Using PBE in GPAW 26.7.0, we search for the pressure at which the density of states near the Fermi level of ZrW2Mo (P2/m) comes to 0.727 states/eV per atom, allowing a deviation of 0.006 states/eV per atom. We can run the calculation only at 0, 5, 10 and 20 GPa.

The search opens with a run at 0 GPa. It yields 0.789 states/eV per atom. With the first run at the outermost setting and its value too high, all remaining settings lie on a single side. The calculation therefore continues with 10 GPa, which yields 0.727 states/eV per atom. This meets the target 0.727 states/eV per atom within the tolerance and ends the search after two runs.